**Screening crystals that contain barium by shear modulus**

Here we go through 12 crystals that contain barium, calculating the shear modulus of one at a time with MACE-MPA-0 in MACE, until one reaches 50.8 GPa within 3.0 GPa.

Earlier calculations give the formation energy for every candidate, as listed here.

```json
[
  {"candidate": "Ba2HfNbO6", "structure": "R-3m", "formation energy (eV/atom)": -3.2063},
  {"candidate": "Ba3PbO", "structure": "Pm-3m", "formation energy (eV/atom)": -1.4040},
  {"candidate": "BaNbSbO6", "structure": "P312", "formation energy (eV/atom)": -2.4794},
  {"candidate": "Ba3Zr2SnO9", "structure": "P4/mmm", "formation energy (eV/atom)": -3.0311},
  {"candidate": "Ba3ZrPb2O9", "structure": "P-3m1", "formation energy (eV/atom)": -2.3577},
  {"candidate": "BaGeO3", "structure": "P6_3mc", "formation energy (eV/atom)": -2.3094},
  {"candidate": "Ba3ZnP2O", "structure": "P4/mmm", "formation energy (eV/atom)": -1.2751},
  {"candidate": "BaSrNbO4", "structure": "I4mm", "formation energy (eV/atom)": -2.8496},
  {"candidate": "Ba2TiTaO6", "structure": "Fm-3m", "formation energy (eV/atom)": -3.1652},
  {"candidate": "Ba2SbPO6", "structure": "Fm-3m", "formation energy (eV/atom)": -2.1785},
  {"candidate": "Ba3Ti2SnO9", "structure": "Cm", "formation energy (eV/atom)": -2.9211},
  {"candidate": "BaSrHf2O6", "structure": "Pmm2", "formation energy (eV/atom)": -3.5251}
]
```

Earlier work on crystals that contain barium shows that their shear moduli mostly fall as their formation energies grow, so the formation energy of a candidate is a fair guide to its shear modulus. We start with BaGeO3, which gives 26.7 GPa. The result is below the target. Next is Ba3Ti2SnO9, with a lower formation energy of -2.9211 eV/atom, which gives 49.3 GPa. This crystal is the one we were looking for.